The question addressed is which of 10 films that contain tin has a surface energy of 0.455 J/m², within 0.030 J/m². The surface energy is calculated one candidate at a time with PBE in the unnamed code. Below, the candidates are listed together with their mean nearest-neighbour distance, known from earlier calculations.

```
candidate         crystal structure    film  mean nearest-neighbour distance (Å)
SnSiO4(100)                 P-42_1m  11.3 Å                                1.776
SnPb3Te3Se(110)              P4/mmm   9.7 Å                                3.109
Sn3PbO8(010)                   Cmmm  10.4 Å                                2.068
HfSnO4(010)                    Cmmm   6.9 Å                                2.009
Si3Ge4SnPbC(010)                 Cm   7.8 Å                                2.273
AuPtSn2(11-20)                P-3m1   4.3 Å                                2.712
La2NiSnO6(010)               P2_1/c  11.6 Å                                2.118
SnSeS(110)                     Imma   5.4 Å                                2.545
ZnSnN2(100)                  Pca2_1   8.9 Å                                2.000
PtSi2SnC2(010)                 Imm2   9.7 Å                                1.987
```

The selection is guided by a trend seen in earlier results for films that contain tin: where the mean nearest-neighbour distance is larger, the surface energy is mostly lower. A first calculation was made for PtSi2SnC2(010), giving 1.336 J/m². That is too high, so the next candidate should have a larger mean nearest-neighbour distance: SnPb3Te3Se(110), with a mean nearest-neighbour distance of 3.109 Å. It gives 0.152 J/m². A straight line through the last two results puts the target at a mean nearest-neighbour distance of about 2.822 Å. Of the remaining candidates, AuPtSn2(11-20) comes nearest (2.712 Å), and it gave 0.532 J/m². At this stage the search is considered complete, with no crystal found. The results so far, read together with the search rule, point to a mean nearest-neighbour distance between 2.712 Å and 3.109 Å. No untried candidate is located in that range. Of all the results, the one for AuPtSn2(11-20) came closest, at 0.532 J/m². The total effort amounted to three runs.